## Finding the biaxial strain in the (001) plane that gives Sr2NbRuO6 (P4/mmm) a chosen density

Our question: at what biaxial strain in the (001) plane does the density of Sr2NbRuO6 (P4/mmm) reach 5.771 g/cm³, within 0.010 g/cm³? We answer it with MACE-MPA-0 calculations in MACE. Our choice is limited to 0, +1, +2 and +3 %. Any other setting is outside what we can compute.

Our starting point is 0 %. There the value is 5.794 g/cm³. Physics tells us that stretching a crystal usually lowers its density. The value is too high, so we step to +2 %. The result is 5.662 g/cm³.

Now the target is bracketed. It falls between the values at 0 % and +2 %. We run at +1 %, in between. The result is 5.729 g/cm³. The search ends without a match. Settings 0 % and +1 % are neighbours, and the target of 5.771 g/cm³ falls between their results. Neither result is close enough. The nearer one is 0 %, at 5.794 g/cm³. Drawing a straight line between them, we would expect the target at about +0.4 %.